Selection by electron affinity among films with (0001) faces that contain oxygen

The electron affinity of 12 films with (0001) faces that contain oxygen is calculated one candidate at a time, with r2SCAN in VASP 6.6.1, until one comes within 0.100 eV of 1.948 eV. The table below lists the band gap of each candidate as obtained in earlier calculations.

```
candidate     crystal structure    film  band gap (eV)
ZnSnO3(0001)                R-3   9.4 Å           2.73
In2O3(0001)                R-3c   4.8 Å           1.64
SnO2(0001)               P3_221  12.5 Å           2.09
MgTiO3(0001)                R-3  13.9 Å           4.04
MgSiO3(0001)                R-3  13.7 Å           4.57
La2O3(0001)               P-3m1  12.1 Å           4.46
Pr2O3(0001)               P-3m1   5.9 Å           0.50
LaOF(0001)                 R-3m  20.1 Å           4.53
LuOF(0001)                 R-3m   6.2 Å           4.99
GeO2(0001)               P3_221  11.4 Å           4.24
LuInO3(0001)                R-3   9.8 Å           2.59
TiZnO3(0001)                R-3  13.8 Å           3.55
```

In selecting candidates, use was made of the observation that films with (0001) faces that contain oxygen with a larger band gap mostly have a smaller electron affinity, according to earlier results. The search begins with LuOF(0001), which gives 1.744 eV. This result is too low, so a crystal with a smaller band gap is taken next: LaOF(0001), with 4.53 eV. It gives 1.280 eV. LaOF(0001) does not follow the rule of thumb, as its result lies further from the target. Factors other than the band gap thus contribute. The search proceeds. Since the result is too low, MgTiO3(0001) is chosen next for its smaller band gap of 4.04 eV. Its calculated value is 1.970 eV. This crystal is therefore the one sought.